The lattice parameter c of HgPt2Te3 (P-3m1) is to be brought to 5.3143 Å (tolerance 0.0030 Å) by varying the share of Pt replaced by Pd. Each run uses PBEsol in Quantum ESPRESSO. Runs can be set up at 0, 25, 50, 75 and 100 %. Intermediate settings are not possible.

Starting at 0 %, the result is 5.3572 Å. The starting setting was the end of the available range, and its value was too high. The search can move in one direction only. Next: 25 %, giving 5.3369 Å.

From a linear estimate through the last two points, the target lies at about 53 %. The nearest setting available is 50 %, which gives 5.3266 Å. A straight line through the last two runs reaches the target at about 80 %. Nearest available setting 75 %: 5.3122 Å. That meets the target 5.3143 Å within tolerance. Search stopped after four runs.

Each of the runs above appears in the following table, earliest first.

```
share replaced (%)   c (Å)
0                   5.3572
25                  5.3369
50                  5.3266
75                  5.3122
```